Out of 9 crystals that contain aluminium, we want one whose effective hole mass comes to 0.220 mₑ, with a tolerance of 0.030 mₑ. The effective hole mass is computed with LDA in SIESTA 5.4.2, one candidate after another. We did not relax the structures with the same method. They had already been relaxed with PBEsol. For each candidate, the band gap is known from previous calculations:

```json
[
  {"candidate": "MgZrAl2O6 (Imm2)", "band gap (eV)": 3.496},
  {"candidate": "AlInTeC (R3m)", "band gap (eV)": 0.672},
  {"candidate": "Al2GaBN4 (Cm)", "band gap (eV)": 3.607},
  {"candidate": "Sc2AlInN4 (P2/m)", "band gap (eV)": 0.832},
  {"candidate": "AlGa2N3 (C2/c)", "band gap (eV)": 1.246},
  {"candidate": "Al2GaIn2As2P3 (Pm)", "band gap (eV)": 0.646},
  {"candidate": "AlGa5As6 (P3m1)", "band gap (eV)": 0.502},
  {"candidate": "ScAl2Ga2N5 (R3m)", "band gap (eV)": 2.728},
  {"candidate": "Al2InSbAs2 (I-4m2)", "band gap (eV)": 0.638}
]
```

We can use a trend from earlier results here. For crystals that contain aluminium, those with a larger band gap mostly also have a larger effective hole mass.

For Sc2AlInN4, the first crystal we try, the result is 0.440 mₑ.

Too high. We pick AlGa5As6, whose band gap is smaller at 0.502 eV, and obtain 0.095 mₑ.

The last two results give a linear estimate of about 0.622 eV for the band gap. Of the crystals still left, Al2InSbAs2 is closest at 0.638 eV. Its result is 0.126 mₑ.

To bring the result up, we choose AlInTeC, whose band gap of 0.672 eV is larger. Its result is 0.209 mₑ.

This is the one we were looking for, found after four runs.